### Strain along the line at right angles to a shortest lattice vector under uniaxial stress and the minimum direct gap of MoTe2 (single layer)

The strain along the line at right angles to a shortest lattice vector under uniaxial stress is sought at which the minimum direct gap of MoTe2 (single layer) comes to 1.49 eV, to within 0.01 eV. Runs use HSE06@PBE with GPAW. Structures used here come from an earlier relaxation with LDA. The answer is limited to the computed settings, which are 0, +1.5, +3 and +4.5 %.

A first calculation at 0 % yields 1.72 eV.

A value above the target at the end of the range leaves only one direction open. The run with +3 % comes next and gives 1.57 eV.

The last two results, joined by a straight line, point to about +4.6 %. At +4.5 %, the nearest setting, the result is 1.49 eV.

This value is close enough to 1.49 eV, so no further runs are needed. Total: three runs.

Below is a list of all runs, in the order in which they were made.

```json
[
  {"strain (%)": 0, "minimum direct gap (eV)": 1.72},
  {"strain (%)": 3, "minimum direct gap (eV)": 1.57},
  {"strain (%)": 4.5, "minimum direct gap (eV)": 1.49}
]
```